## Determination of the pressure that yields a prescribed volume per atom in Ni3PtSi4 (Pm)

Calculations with PBE in GPAW 26.7.0 are used to find the pressure for which Ni3PtSi4 (Pm) attains a volume per atom of 12.697 Å³, to within 0.030 Å³. The settings considered here are restricted to 0, 2.5, 5 and 7.5 GPa.

The first run, at 7.5 GPa, yields 12.555 Å³. It is known that pressure lowers the volume per atom. With the current value too low, the calculation was therefore repeated at 2.5 GPa, which yielded 12.888 Å³.

A linear estimate from the last two runs places the target near 5.4 GPa. The closest setting available is 5 GPa, and it yields 12.716 Å³. The target is thus reached within the tolerance, and the search was completed after three runs.